The question is which biaxial strain in the (100) plane brings the strain normal to the plane of ZrP2S6 (Fdd2) to 3.489 %, within 0.300 %. It is answered with PBEsol in VASP. The data set covers -2.4, -1.2, +1.2 and +2.4 % and no other settings.

First run: at +1.2 %, −1.234 %. The current value is too low. The next setting is −2.4 %, because a crystal that is stretched in a plane usually gets thinner across it. The result is 3.307 %. The target is met within the tolerance. The search ends after two runs.